The question is at which biaxial strain in the (10-10) plane the mean nearest-neighbour distance of GaBSbP (P3m1) reaches 2.1466 Å, within 0.0020 Å. I answered it with LDA calculations in VASP 6.6.1. For this I'm restricted to runs at -1.6, -0.8, 0, +0.8 and +1.6 %.

I started at 0 % and got 2.1347 Å. The current value is too low. I went to +0.8 % because stretching a crystal usually moves its atoms apart, and that run returned 2.1408 Å.

The straight line through the last two results hits the target around +1.56 %. The closest setting is +1.6 %, and that gives 2.1468 Å. That meets the target within the tolerance, after three runs.

To sum up, here is each run in the sequence I carried them out:

```
strain (%)  mean nearest-neighbour distance (Å)
0                                        2.1347
0.8                                      2.1408
1.6                                      2.1468
```